Finding the strain along [11-20] under uniaxial stress that gives TaPbSe2 (P-6m2) a chosen density

The aim is to find the strain along [11-20] under uniaxial stress at which TaPbSe2 (P-6m2) has a density of 9.372 g/cm³, within 0.008 g/cm³. The runs were made with r2SCAN in the unnamed code. Calculations can be run only at the settings -3, -2, -1 and 0 %, so the answer has to be taken from among these values.

Starting at 0 %, the calculation gives 9.260 g/cm³. It is known that stretching a crystal usually lowers its density. As the value obtained so far is too low, the search moves to −1 %, and the result there is 9.312 g/cm³.

The last two results, joined by a straight line, reach the target at about −2.2 %. A run at −2 %, the nearest setting, gives 9.367 g/cm³. This meets the target of 9.372 g/cm³ within the tolerance, and no further runs are needed.